The minimum direct gap of crystals of space group P-3m1: a search for a target value

Our goal is a minimum direct gap of 1.4 eV, within 0.1 eV, and the candidates are 8 crystals of space group P-3m1. Each is calculated separately with WC using FLEUR MaX-R8.1. Before these calculations, the crystal structures had been relaxed with a different method, namely PBE. Each candidate's mean atomic mass, known beforehand, appears in the table that follows.

<table>
<tr><th>candidate</th><th>mean atomic mass (u)</th></tr>
<tr><td>SrCd2P2</td><td>75</td></tr>
<tr><td>ScAl2InO6</td><td>31</td></tr>
<tr><td>CaMg2Sb2</td><td>66</td></tr>
<tr><td>Sc2GaN3</td><td>34</td></tr>
<tr><td>Pb3Te2S</td><td>151</td></tr>
<tr><td>AlInCu2Se4</td><td>73</td></tr>
<tr><td>Sc2InN3</td><td>41</td></tr>
<tr><td>CsCu3S2</td><td>65</td></tr>
</table>

For crystals of space group P-3m1, earlier results suggest that the mean atomic mass and the minimum direct gap tend to move in opposite directions: a higher mean atomic mass mostly comes with a smaller minimum direct gap. This guides the choice of candidates.

Our first calculation is for Sc2GaN3, and it returns a minimum direct gap of 2.0 eV. Because the last value is too high, the next candidate should have a higher mean atomic mass. CsCu3S2, at 65 u, is chosen and yields 1.8 eV. Being above the target, the result points toward a higher mean atomic mass, so we calculate SrCd2P2 (75 u) and find 0.6 eV. Drawing a straight line through the two latest results, we expect the target near a mean atomic mass of 68 u. The closest remaining candidate is CaMg2Sb2 (66 u), which yields 1.4 eV. This crystal is therefore the one the search was looking for.